We look for the strain along [100] under uniaxial stress that brings the minimum direct gap of Ga2O3 (C2/m) to 1.919 eV, to within 0.008 eV, with LDA calculations run in GPAW 26.7.0. Structures were relaxed beforehand with PBE. The available settings are -2, -1, 0, +1 and +2 %, and no others.

A first calculation at 0 % yields 1.897 eV.

The result is below the target, and the direction to move is not yet known. A run at +1 % gives 1.854 eV.

That moved away from the target. We switch to the other side, −1 %, and get 1.937 eV.

Result: no suitable setting. The target 1.919 eV falls between the results of the adjacent settings −1 % and 0 %, both outside the tolerance. Best is −1 %, with 1.937 eV, and a linear estimate gives about −0.6 %.